## Search among crystals of space group Cm for a given minimum direct gap

Which of 12 crystals of space group Cm has a minimum direct gap of 3.67 eV, within 0.10 eV? The minimum direct gap is calculated with TPSS in VASP, one candidate at a time. All crystal structures had first been relaxed with r2SCAN. The table gives the known mean atomic mass for every candidate.

```
candidate     mean atomic mass (u)
MgZnCd2Se4                      79
MgCd2HgTe4                     120
MgZnCd2S4                       55
Sc2Al3InN6                      31
Zr2TiGeO8                       36
HfCu2HgSeS3                     85
Al5InSb5As                      78
MgCd2HgSe4                      96
AlGa3InSbAs4                    77
Al3InO6                         29
NbVMoO8                         33
MgCd2HgS4                       72
```

The choice is guided by earlier results for crystals of space group Cm: where the mean atomic mass is higher, the minimum direct gap is mostly smaller.

For NbVMoO8, the first candidate, the result is 1.68 eV. Too low, so next is Al3InO6, with its lower mean atomic mass (29 u). It comes out at 3.63 eV. This is the crystal that was sought, and the search ends.